The question is at which strain along [0001] under uniaxial stress the volume per atom of LiCoO2 (R-3m) reaches 7.59 Å³, within 0.01 Å³. Calculations with LDA in SIESTA 5.4.2 answer it. Calculations are available only at 0, +1.5, +3 and +4.5 %, so the answer must be chosen from these settings.

The search begins at +4.5 % with a value of 7.82 Å³.

Because stretching a crystal usually gives it more volume, a value that is too high calls for a move to +1.5 %. That setting gives 7.66 Å³.

From a linear estimate based on the last two runs, the target should lie near +0.2 %. The run at 0 %, the nearest available setting, gives 7.59 Å³.

This meets the target of 7.59 Å³ within the tolerance, and no further runs are needed.